Objective: an ionisation energy of 6.28 eV ± 0.04 eV among 12 films that contain zinc. Method: LDA in GPAW, one candidate per run. The geometries were taken from a previous relaxation with PBE.

Table of band gaps for all candidates, taken from earlier calculations:

```
candidate         crystal structure                    film  band gap (eV)
ZnTe(11-20)                wurtzite                   6.5 Å           2.07
ZnS(10-10)                 wurtzite                  10.0 Å           2.07
HgZnTe2(11-20)                  R3m                  11.3 Å           0.73
ZnBe3TeSe2S(010)                 Cm                   3.8 Å           1.74
ZnCdHgTe3(010)                 Imm2                   9.2 Å           0.96
MgZnSe2(10-10)               P6_3mc                   3.6 Å           2.42
Na2MgZnSb2(100)                   –  9 Å, Mg at the surface           0.27
MgZnO2(11-20)                   R3m                   9.8 Å           1.78
ZnCd2Te3(11-20)                P3m1                   4.6 Å           2.12
ZnHg2SeS2(11-20)               P3m1                   6.2 Å           1.08
Zn2Hg3Te4Se(010)                 Cm                   4.5 Å           1.63
ZnBeO2(11-20)                  P3m1                   7.4 Å           2.41
```

The choice of candidates follows a trend seen earlier for films that contain zinc. Where the band gap is larger, the ionisation energy is mostly higher as well.

First candidate: MgZnO2(11-20). Calculated ionisation energy: 5.97 eV. Too low. Moving to a larger band gap, ZnTe(11-20) (2.07 eV) is calculated and yields 5.71 eV. Contrary to the guiding rule, ZnTe(11-20) is further from the target. Other factors besides band gap are involved, and the search goes on. Since the result is below target, MgZnSe2(10-10) is chosen for its larger band gap of 2.42 eV. It gives 6.26 eV. This is the crystal that was looked for, and the search ends.